# Finding the strain along [100] under uniaxial stress that gives Mg3ZnO4 (Cmmm) a chosen minimum direct gap

We want the strain along [100] under uniaxial stress at which Mg3ZnO4 (Cmmm) has a minimum direct gap of 5.002 eV. A deviation of up to 0.006 eV is acceptable. The calculations use HSE06@PBE in GPAW 26.7.0. The crystal structures were relaxed beforehand with PBE. Only the settings 0, +0.5, +1 and +1.5 % are open to us.

First run: at 0 %, the result is 5.076 eV.

The first run used an extreme setting. Its value is too high. Only settings on one side remain. The next run uses +1 %. It gives 5.003 eV. That result is close enough to the target of 5.002 eV. The search stops here.